Setting the density of Al3InAs2P2 (R3m) by adjusting the biaxial strain in the (0001) plane

The aim of this search is to find the biaxial strain in the (0001) plane at which the density of Al3InAs2P2 (R3m) reaches 3.72 g/cm³, within 0.01 g/cm³. The question is answered with PET-MAD-S 1.6 calculations in UPET 0.3.1. Runs can be carried out only at -2.25, -1.5, -0.75 and 0 %, so the answer has to be found among these settings.

The first calculation, at 0 %, gives 3.68 g/cm³. So far the value is too low. Since stretching a crystal usually lowers its density, the next setting should lie on the side that corrects this, and -1.5 % was chosen. It gave 3.77 g/cm³. A linear estimate from the last two points puts the target at roughly -0.67 %. The next run is therefore made at -0.75 %, the nearest available setting, and gives 3.72 g/cm³. This is close enough to the target to end the search, which took three runs in total.